# Crystals of four elements: selection by mean nearest-neighbour distance

The search covers 12 crystals of four elements and seeks a mean nearest-neighbour distance of 2.165 Å, within 0.020 Å. Each step is one r2SCAN calculation in the unnamed plane-wave code.

Each candidate's mean atomic mass, known in advance, is given below.

| candidate | structure | mean atomic mass (u) |
|---|---|---|
| KAs4IO6 | P6/mmm | 47 |
| ZrNb2CN2 | Imm2 | 53 |
| AlAgTeSe | I2_12_12_1 | 85 |
| ZnGaSbS | R3m | 72 |
| YAlGa4N6 | Cm | 40 |
| TaRuPb2O6 | P4/mmm | 79 |
| NbSnPb2O6 | P4/mmm | 72 |
| Na2CoSnO4 | C2/m | 36 |
| GaInAsN | P3m1 | 68 |
| Y3AlInN5 | Imm2 | 48 |
| MnCoIrSi | F-43m | 84 |
| SrMnTeO6 | P312 | 41 |

Earlier results for crystals of four elements show that those with a higher mean atomic mass mostly have a larger mean nearest-neighbour distance. This guides the choice.

First candidate: Y3AlInN5, with 2.286 Å. Since the value is too high, the next candidate has a lower mean atomic mass: Na2CoSnO4, with 36 u. Result: 2.157 Å. That is the crystal we were looking for, found after two runs.